# Volume per atom of Sc3Ga2N5 (C2/m) as a function of biaxial strain in the (001) plane

A target volume per atom of 10.41 Å³, with a tolerance of 0.01 Å³, is set for Sc3Ga2N5 (C2/m). The required biaxial strain in the (001) plane is located by calculations with MACE-MPA-0+D3(BJ) in MACE 0.3.16. Only the settings -2.25, -1.5, -0.75 and 0 % are available for runs.

A value of 10.51 Å³ results from the initial run at 0 %. Because stretching a crystal usually gives it more volume, and the value so far is too high, the search was moved to −1.5 %. A value of 10.32 Å³ was found. By linear estimate, the target should be reached at about −0.79 %. The next run is therefore made at −0.75 %, which gives 10.41 Å³. This is within the tolerance, and the search ends after three runs.